Matching a target Debye temperature within a set of crystals of space group P4/nmm

The task is to identify, among 13 crystals of space group P4/nmm, a crystal whose Debye temperature equals 284.2 K within 20.0 K. Calculations are performed with MACE-MPA-0 in MACE for one candidate at a time.

To guide the search, we use the mean atomic mass, which is known for each candidate and is shown below.

| candidate | mean atomic mass (u) |
|---|---|
| CrMoN | 54.0 |
| NbAu | 144.9 |
| WMoSi4 | 65.4 |
| La4BiSbO4 | 95.0 |
| KSrZrNbO6 | 40.7 |
| TiCrN2 | 32.0 |
| KLaZrO4 | 47.6 |
| ZrHfN2 | 74.4 |
| MoSiAs | 66.3 |
| HfTiC2 | 62.6 |
| ZrNiGe2 | 73.8 |
| ZrSiSe | 66.1 |
| AlGaFe2Co4 | 55.5 |

Earlier results for crystals of space group P4/nmm show that those with a higher mean atomic mass mostly have a lower Debye temperature, and this guides the choice of the next candidate.

For WMoSi4, with which the search opens, the result is 671.2 K.

This is too high, so the next candidate should have a higher mean atomic mass. We choose La4BiSbO4, whose mean atomic mass is 95.0 u, and obtain 245.7 K.

The result is below the target, so we continue with ZrHfN2, a candidate with a lower mean atomic mass (74.4 u), and obtain 510.2 K.

In total, three runs were carried out, and the search ends without locating the wanted crystal. From the trend in the results and the guiding rule, its mean atomic mass ought to lie between 74.4 u and 95.0 u, but the remaining candidates all fall outside this window. The nearest value found belongs to La4BiSbO4 and amounts to 245.7 K.